The aim is to determine the biaxial strain in the (0001) plane at which the mean nearest-neighbour distance of GaInO3 (P6_3/mmc) reaches 1.992 Å to within 0.001 Å. The question is addressed through calculations with r2SCAN in the unnamed plane-wave code. Runs were possible at -1.6, -0.8, 0, +0.8 and +1.6 % only, and the discussion below is confined to these settings.

The search begins at +1.6 %, where the result is 1.994 Å. At +0.8 %, the calculation gives 1.992 Å. This setting was selected because the preceding value was too high and because stretching a crystal usually moves its atoms apart. The deviation from the target is within the tolerance. The search is accordingly complete after two runs.